Setting the biaxial strain in its plane to hit a target band gap for Pb2SeS (single layer)

To find the biaxial strain in its plane that gives Pb2SeS (single layer) a band gap of 1.95 eV (within 0.01 eV), I ran VASP with HSE06 at several settings. Before these runs, the structures were relaxed with a different method, PBEsol. We can only run it at 0, +0.5, +1 and +2 %.

The first run, at 0 %, gave 1.81 eV. The first run used a setting at one end of the range, and its value was too low. So only settings on one side are left. Next I tried +0.5 %. It gives 1.84 eV. Drawing a straight line through the last two points gives about +2.33 %. The closest I could run was +2 %, which gave 1.95 eV. This lies within the tolerance of the target. The search took three runs.

This table sums up the runs above, in order.

```
strain (%)  band gap (eV)
0                    1.81
0.5                  1.84
2                    1.95
```